The aim is to find, among 11 crystals that contain niobium, a crystal with a transverse speed of sound of 2.394 km/s within 0.080 km/s. Candidates are calculated one after another with PBEsol in VASP 6.6.1. The mean nearest-neighbour distance of each candidate is known from earlier calculations and is listed below.

| candidate | structure | mean nearest-neighbour distance (Å) |
|---|---|---|
| NbAs | WC type | 2.616 |
| HfNbN2 | P4/mmm | 2.217 |
| NbV3 | Fm-3m | 2.638 |
| TaNb3As2P2 | Cm | 2.536 |
| NbTeF2 | P4/mmm | 2.188 |
| NbRu | P4/mmm | 2.724 |
| NbVCN | P-6m2 | 2.035 |
| NbCo | CsCl type | 2.642 |
| Ta2NbN3 | Amm2 | 2.211 |
| NbRhSi | half-Heusler | 2.530 |
| KNaTaNbO6 | Pmmm | 2.146 |

Among crystals that contain niobium, a larger mean nearest-neighbour distance mostly goes with a lower transverse speed of sound, according to earlier results. The search uses this to choose the next candidate.

We start with NbVCN, which gives 4.065 km/s. To bring the value down, the search moves to a larger mean nearest-neighbour distance. With 2.530 Å, NbRhSi is chosen, and it gives 3.309 km/s. Since the value is too high, we turn to NbRu, with a larger mean nearest-neighbour distance of 2.724 Å. The result is 2.428 km/s. This crystal meets the target within the tolerance, which ends the search after three runs.